## Share of Al replaced by Pb needed for a given lattice parameter a in Al4CO4 (Cmc2_1)

The lattice parameter a of Al4CO4 (Cmc2_1) is to be brought to 5.794 Å, within 0.007 Å, by varying the share of Al replaced by Pb. Each run is an HSE06 calculation in the unnamed plane-wave code. The accessible settings are limited to 0, 3.12, 6.25 and 12.5 %.

The first run, at 12.5 %, gives 5.879 Å. An extreme setting was tried first, and its value is too high. The search therefore moves to the remaining side, starting with 3.12 %, which yields 5.775 Å. By a straight line through the last two points, the target lies at about 4.8 %. 6.25 % is nearest and gives 5.798 Å. That is within the tolerance. The search stops here, after three runs.